We look for a maximum zone-centre phonon frequency without LO shift of 477 cm⁻¹, within 20 cm⁻¹, among 12 crystals of space group R3m, calculating one candidate at a time with PET-OMat-S+D3(BJ) in UPET.

Here is the mean nearest-neighbour distance of each candidate, as found in earlier calculations.

<table>
<tr><th>candidate</th><th>mean nearest-neighbour distance (Å)</th></tr>
<tr><td>Al2O3</td><td>1.87</td></tr>
<tr><td>BiSbS3</td><td>2.73</td></tr>
<tr><td>Al4Se3S</td><td>2.42</td></tr>
<tr><td>GaSbTe2S</td><td>2.77</td></tr>
<tr><td>GaBP2</td><td>2.06</td></tr>
<tr><td>Zr2BrN2Cl</td><td>2.36</td></tr>
<tr><td>GeSnAs2</td><td>2.60</td></tr>
<tr><td>Al4GaP5</td><td>2.36</td></tr>
<tr><td>MoS2</td><td>2.40</td></tr>
<tr><td>Ga2AsP</td><td>2.38</td></tr>
<tr><td>BiSb3Te4S2</td><td>2.91</td></tr>
<tr><td>InBSbP</td><td>2.18</td></tr>
</table>

We can use a trend from earlier results: in crystals of space group R3m, a larger mean nearest-neighbour distance usually comes with a lower maximum zone-centre phonon frequency without LO shift. The calculation for BiSbS3, the first candidate, gives 277 cm⁻¹. Since the value is too low, the next candidate has a smaller mean nearest-neighbour distance: Al4Se3S with 2.42 Å, giving 462 cm⁻¹. This crystal meets the target within the tolerance, and the search ends after two runs.